## Finding the biaxial strain in the (001) plane that gives BaSn2PbO6 (Amm2) its target minimum direct gap

The question for BaSn2PbO6 (Amm2) is at which biaxial strain in the (001) plane its minimum direct gap reaches 0.81 eV, within 0.02 eV. We answer it with PBEsol calculations in Quantum ESPRESSO. The geometries were taken as relaxed with PBE, a different method from the one used for these results. The choice is restricted to the settings we can actually run, which are 0, +1, +2 and +3 %.

Starting point: 0 %, which gives 1.23 eV.

Run one was already at the end of the range, and the value was too high. That leaves one direction to go, so the next run used +2 %. Result: 0.94 eV.

From the last two runs, a linear estimate lands at about +2.9 %. The closest setting we can use is +3 %. Result: 0.81 eV.

That result is within the tolerance, which wraps up the search after three runs.